This section determines, by PBE calculations in VASP 6.6.1, the thickness of a film with (001) faces that brings the work function of ZrSi2 (Cmcm) to 4.181 eV with a tolerance of 0.006 eV. Calculations can be run only at the following settings: 3.7, 5.5, 7.4 and 9.2 Å.

The first run, at 7.4 Å, gives 4.290 eV. The value is too high. With only one point there is no indication of direction, so a second run follows at 5.5 Å, giving 4.280 eV. The step helped but fell short, and so 3.7 Å, beyond it, is tried next. It gives 4.181 eV. The result is within tolerance, which concludes the search.